This page follows a search among 11 crystals of space group R3 for a formation energy of -1.78 eV/atom, within 0.06 eV/atom. Each candidate gets its own WC calculation in SIESTA. The table lists the mean atomic mass of each candidate, which is already known.

```
candidate,mean atomic mass (u)
AlFeBi2O6,60
ScAlGaInS6,45
ScGa2BiO6,49
ScAlGaInO6,35
ScAlGaInSe6,73
Al3GaS6,34
LiNb2AgO6,40
TiFe2BiO6,46
MgHgSi2O6,38
Na7Pt4Sb,89
HfZn2GeO6,48
```

Earlier results for crystals of space group R3 suggest a rule of thumb. If the mean atomic mass is higher, the formation energy is mostly higher as well, and this steers the search. We begin with ScAlGaInO6 and obtain a formation energy of -2.56 eV/atom. This is too low, so we move to a crystal with a higher mean atomic mass: ScGa2BiO6, with 49 u. It gives -2.13 eV/atom. Fitting a straight line to the last two results gives about 60 u for the mean atomic mass. The closest candidate left is AlFeBi2O6 (60 u), which yields -1.83 eV/atom. The search therefore ends with this crystal as the one we are looking for.